Tuning the density of Au2Pb (cubic Laves) by biaxial strain in the (001) plane

Question: at which biaxial strain in the (001) plane does the density of Au2Pb (cubic Laves) come to 15.96 g/cm³, within 0.01 g/cm³? I answer it with PBEsol calculations in VASP. Only -1.5, -1, -0.5 and 0 % can be computed, so I stay with those.

First run, at -1.5 %: 16.03 g/cm³.

So far the result is too high. I know that stretching a crystal usually lowers its density. That points to -0.5 %, and there I got 15.95 g/cm³.

This is close enough to 15.96 g/cm³. The search ends after two runs.

An interpolation between runs puts 15.96 g/cm³ at about -0.625 %.